We search 11 crystals that contain sulfur for one with an effective hole mass of 0.157 mₑ, within 0.030 mₑ, and calculate the effective hole mass with r2SCAN in the unnamed plane-wave code for one candidate at a time.

The table shows the band gap of every candidate, taken from earlier calculations.

<table>
<tr><th>candidate</th><th>structure</th><th>band gap (eV)</th></tr>
<tr><td>Si3SnSe7S</td><td>P1</td><td>2.272</td></tr>
<tr><td>K2Na2H4Se3S</td><td>Cm</td><td>3.131</td></tr>
<tr><td>ThCuAgS3</td><td>Cmcm</td><td>2.052</td></tr>
<tr><td>LiCuS</td><td>P-42m</td><td>1.099</td></tr>
<tr><td>LiAlS2</td><td>I-42d</td><td>4.027</td></tr>
<tr><td>Zn3Cd2SeS4</td><td>I-4m2</td><td>1.762</td></tr>
<tr><td>Zn2AlCuS4</td><td>I-42m</td><td>2.196</td></tr>
<tr><td>Cd2HgSeS2</td><td>Imm2</td><td>0.673</td></tr>
<tr><td>CsInS2</td><td>I4/mcm</td><td>2.657</td></tr>
<tr><td>Cd5TeSe3S</td><td>Imm2</td><td>0.912</td></tr>
<tr><td>Cd2Hg2SeS3</td><td>P3m1</td><td>0.372</td></tr>
</table>

Among crystals that contain sulfur, a larger band gap mostly goes with a larger effective hole mass, according to earlier results. The search uses this to pick candidates.

Our first calculation, for Zn3Cd2SeS4, yields an effective hole mass of 0.402 mₑ.

To bring the value down, we take Cd5TeSe3S, a crystal with a smaller band gap of 0.912 eV. The result is 0.267 mₑ.

We are above the target and move to a smaller band gap: Cd2HgSeS2, at 0.673 eV, yields 0.217 mₑ.

The linear estimate through the last two points is a band gap of 0.386 eV. The nearest candidate still open is Cd2Hg2SeS3, with 0.372 eV. The result is 0.149 mₑ.

This crystal is the one the search looks for, so it ends here.